### Mean nearest-neighbour distance of FeCoF4 (Cmmm) as a function of strain along [010] under uniaxial stress

We search for the strain along [010] under uniaxial stress that brings the mean nearest-neighbour distance of FeCoF4 (Cmmm) to 1.974 Å within 0.001 Å, using vdW-DF-C09 in SIESTA. The available runs cover -2.4, -1.6, -0.8 and 0 % and no settings in between.

The first run, at 0 %, gives 1.990 Å. The current result is too high, and stretching a crystal usually moves its atoms apart. The search therefore tries -0.8 % next and obtains 1.985 Å.

The straight line through the two latest runs hits the target at about -2.56 %. We take -2.4 %, the nearest setting, and obtain 1.974 Å. This lies within the tolerance around the target of 1.974 Å, so the search stops after three runs.